## Finding a crystal with a set density of states near the Fermi level among crystals of space group P3m1

Target: a density of states near the Fermi level of 0.267 states/eV per atom, within 0.020 states/eV per atom. Candidates: 8 crystals of space group P3m1. Each is calculated in turn with LDA in VASP. Structures were not relaxed in this step. They had been relaxed beforehand with rVV10.

The candidates and their known mean atomic masses are as follows.

\begin{tabular}{lr}
\hline
candidate & mean atomic mass (u) \\
\hline
Si3SnPbC3 & 55.77 \\
WSnTe4 & 135.49 \\
TaC & 96.48 \\
WSnSe4 & 103.07 \\
WSnS4 & 71.80 \\
TiC & 29.94 \\
SnC & 65.36 \\
SiC & 20.05 \\
\hline
\end{tabular}

The choice of candidates relies on earlier results for crystals of space group P3m1. There, the density of states near the Fermi level mostly rises with the mean atomic mass. Those with a higher mean atomic mass mostly have a higher density of states near the Fermi level.

Run 1: SnC. Result: 0.234 states/eV per atom. The result falls short. The search moves to a higher mean atomic mass. The candidate is WSnS4, at 71.80 u. The result is 0.258 states/eV per atom. This is the crystal looked for. The search concludes.